## Determination of the share of Sn replaced by Si at which Sn4Se7S (C2) attains a prescribed band gap

The share of Sn replaced by Si at which the band gap of Sn4Se7S (C2) attains 1.73 eV, to within 0.06 eV, is to be determined. For this purpose, calculations are carried out with r2SCAN using the unnamed plane-wave code. The settings open to calculation are restricted to 0, 25, 50, 75 and 100 %.

A value of 2.03 eV results from the first run, at 50 %. The value obtained is too high. To establish which way to go, a further run is carried out at 100 %, which yields 2.87 eV. A straight line drawn through the last two points meets the target at about 32 %. The next run is carried out at the nearest available setting, 25 %, with the result 1.98 eV. A linear estimate from the last two runs places the target at about 4 %. The run is therefore made at 0 %, the nearest available setting, and yields 1.75 eV. The deviation from the target of 1.73 eV is within the tolerance, so the search stops here, after four runs in all.